**Band gap across crystals that contain tin: finding a suitable candidate**

Among 16 crystals that contain tin, we want the one whose band gap lies within 0.2 eV of 4.0 eV. We calculate the band gap for one candidate at a time with HSE03, using VASP. The structures used here were first relaxed with PBE. The tabulated values were then calculated on those fixed structures. The candidates and their known mean atomic mass are listed below.

| candidate | structure | mean atomic mass (u) |
|---|---|---|
| TiSnO4 | P2_1/c | 38.4 |
| ZrSi2SnO8 | Cm | 32.8 |
| GeSnTe4 | Cmmm | 117.0 |
| CdSiGeSnO7 | P1 | 40.3 |
| SnPbO3 | Amm2 | 74.8 |
| MgSnN2 | P3m1 | 42.8 |
| Fe2SnPbO6 | R3 | 53.4 |
| SiSn | Pmm2 | 73.4 |
| SnSiO4 | Cmmm | 35.1 |
| SnC | P6_3mc | 65.4 |
| SnTe | rock salt | 123.2 |
| Ba2Sn | Pnma | 131.1 |
| BaSnO3 | cubic perovskite | 60.8 |
| Si2GeSn3 | P3m1 | 80.8 |
| SnS2 | Pa-3 | 60.9 |
| CdSi2SnO7 | C2 | 36.3 |

For crystals that contain tin, previous results indicate that the band gap mostly falls as the mean atomic mass rises: a higher mean atomic mass tends to mean a smaller band gap. The choice of candidate follows this trend. We start with GeSnTe4. It gives 0.0 eV. The result falls short, so we pick CdSi2SnO7, with a lower mean atomic mass of 36.3 u. Its result is 4.0 eV. This crystal meets the target of 4.0 eV within the tolerance, so it is the one we were looking for, found after two runs.